Finding the biaxial strain in the (001) plane that gives Sc5In2N7 (C2/m) the wanted density

The goal is a density of 5.54 g/cm³, within 0.01 g/cm³, for Sc5In2N7 (C2/m). The setting to adjust is the biaxial strain in the (001) plane, and each run uses PET-OMat-S in UPET. Runs can only be set up at the following settings: -2.25, -1.5, -0.75 and 0 %.

A first calculation at 0 % yields 5.48 g/cm³. So far the result is too low, and it is known that stretching a crystal usually lowers its density. The search therefore continues with -1.5 % and obtains 5.60 g/cm³.

A straight line through the last two runs reaches the target at about -0.75 %. The nearest available setting is -0.75 %, which gives 5.54 g/cm³. That is close enough to 5.54 g/cm³ to lie within the tolerance, so the search stops after three runs.